Finding the thickness of a film with (110) faces at which CdTe (zinc blende) reached a chosen electron affinity

In this example we wanted to know at which thickness of a film with (110) faces the electron affinity of CdTe (zinc blende) reached 4.157 eV, within 0.010 eV. We answered this with LDA calculations in GPAW 26.7.0. We could only run calculations at 6.8, 9.1, 11.3 and 13.6 Å, so we limited the search to these settings.

We started at 13.6 Å and got 4.240 eV. We had started at one end of the range, and the result there was already too high. Because no setting lay further out on that side, the search could only continue in the other direction. The next run used 9.1 Å and returned 4.054 eV.

Between 9.1 Å and 13.6 Å the value had crossed the target. A run at 11.3 Å, between the two, gave 4.152 eV. This met the target of 4.157 eV within the tolerance, so we stopped.

The table below lists all the runs described above, in the order in which they were made.

```
thickness (Å),electron affinity (eV)
13.6,4.240
9.1,4.054
11.3,4.152
```